We determine, with PBE in VASP, the biaxial strain in the (0001) plane at which Nb5MoC3N3 (P3m1) attains a strain normal to the plane of -0.874 % to within 0.090 %. Calculations are available only at -1.5, -0.75, +0.75 and +1.5 %.

We begin at -0.75 % and obtain 0.426 %.
The value is too high. Since a crystal that is stretched in a plane usually gets thinner across it, the next setting is +0.75 %, which gives -0.421 %.
The linear estimate is about +1.55 %. Its nearest available setting, +1.5 %, returns -0.841 %.
The result lies within tolerance, so the search stops after three runs.